**Finding a target mean nearest-neighbour distance among crystals that contain gallium**

You wanted to know which of the 15 crystals that contain gallium has a mean nearest-neighbour distance of 1.951 Å, within 0.030 Å. Since the mean nearest-neighbour distance has to be calculated for one candidate at a time, I ran them one after another with MACE-MPA-0+D3(BJ) in MACE 0.3.16.

The mean atomic mass was known beforehand for all candidates, and I have listed it in the table below.

| candidate | mean atomic mass (u) |
|---|---|
| Al2GaInO6 (R3) | 33.45 |
| Ga5InAs6 (Pmm2) | 76.08 |
| AlGa3O6 (Cm) | 33.21 |
| Al2GaSbAs2 (Imm2) | 65.88 |
| GaIn5As2P4 (Pm) | 76.46 |
| GaInSe2 (P-3m1) | 85.62 |
| Sc4GaN5 (R-3m) | 31.96 |
| Y2Sc9GaN12 (C2/m) | 34.18 |
| Lu2GaInO6 (R3) | 63.05 |
| AlGaAg2O4 (R-3m) | 47.06 |
| GaIn4Sb2As3 (Cm) | 99.73 |
| GaIn4As4P (Imm2) | 85.97 |
| Ga2O3 (Cmcm) | 37.49 |
| YGaPbO4 (I4mm) | 61.40 |
| GaInO3 (Cm) | 46.51 |

Earlier results for crystals that contain gallium show that those with a higher mean atomic mass mostly have a larger mean nearest-neighbour distance, and I used this to guide the choice. The search began with Lu2GaInO6, at 2.072 Å. This was too high, which called for a lower mean atomic mass. I chose AlGaAg2O4 at 47.06 u, and the result was 2.008 Å. On a straight line through the previous two points the target falls at a mean atomic mass of about 32.82 u. Taking the nearest candidate left, AlGa3O6 (33.21 u), gave 1.864 Å. The last two results, joined by a straight line, point to a mean atomic mass of about 41.58 u. Among the remaining crystals Ga2O3 is closest, with 37.49 u, and it gave 1.968 Å. That makes this crystal the one being looked for, and the search stops here.